**Search for a specific elastic constant C44 among crystals that contain lithium**

The aim was to find, among 8 crystals that contain lithium, a crystal whose elastic constant C44 is 59 GPa to within 1 GPa. Each candidate was calculated separately using optB88-vdW in VASP. Earlier calculations provide the mean nearest-neighbour distance for every candidate, as shown in the following table.

| candidate | mean nearest-neighbour distance (Å) |
|---|---|
| Li2Te (antifluorite) | 2.82 |
| LiMgBi (half-Heusler) | 2.95 |
| LiAlAg2 (Heusler) | 2.74 |
| Li2O (antifluorite) | 2.00 |
| Li2S (antifluorite) | 2.47 |
| LiInAg2 (Heusler) | 2.87 |
| Li2TiAl (Heusler) | 2.68 |
| Li2Se (antifluorite) | 2.60 |

The choice of the next candidate is guided by earlier results for crystals that contain lithium, in which a larger mean nearest-neighbour distance mostly coincided with a lower elastic constant C44.

The first candidate is LiMgBi, with a calculated elastic constant C44 of 25 GPa.

Since the result is below the target, I chose a crystal with a smaller mean nearest-neighbour distance, namely Li2S (2.47 Å), which gave 35 GPa.

Too low, so Li2O was next, as its mean nearest-neighbour distance of 2.00 Å is smaller. The result was 59 GPa.

This crystal is therefore the one that was sought.